A target maximum zone-centre phonon frequency without LO shift of 1072 cm⁻¹ for ZrSiO4 (I4_1/amd), within 3 cm⁻¹, is approached by varying the biaxial strain in the (001) plane, with each run computed using rigid-ion Morse in LAMMPS 22 Jul 2025. The accessible settings were limited to -1, 0, +1 and +2 %, and no intermediate values were considered.

An initial run at +2 % yields 1010 cm⁻¹. The value from the first run at an extreme setting was found to be too low, which left settings on one side only. 0 % was taken next and gave 1050 cm⁻¹.

A linear estimate from the last two runs places the target near −1.1 %, so the closest available setting, −1 %, is used next and yields 1074 cm⁻¹. This satisfies the target of 1072 cm⁻¹: at −1 %, a value of 1074 cm⁻¹ is obtained after three runs.